I want to find the share of As replaced by Sb at which Al2Ga4As3P3 (Cm) has a lattice parameter b of 3.97 Å, to within 0.01 Å. The runs use PBE in VASP. For reference, the settings that can be run are 0, 33.3, 66.7 and 100 %. Values in between cannot be computed directly.

I start at 100 %, which gives 4.13 Å. The value from the first run, taken at an end of the range, was too high. The settings left to try all lie on the same side of it. Of these, 66.7 % is next, with a result of 4.08 Å.

That moved toward the target without reaching it. Going further, to 33.3 %, gives 4.02 Å. From the last two runs, a linear estimate gives 5 %. The closest setting available is 0 %, and it gives 3.97 Å. With this result inside the tolerance, the search is complete after four runs.

The runs described so far are listed below in the order in which they were done.

```
share replaced (%)  b (Å)
100                  4.13
66.7                 4.08
33.3                 4.02
0                    3.97
```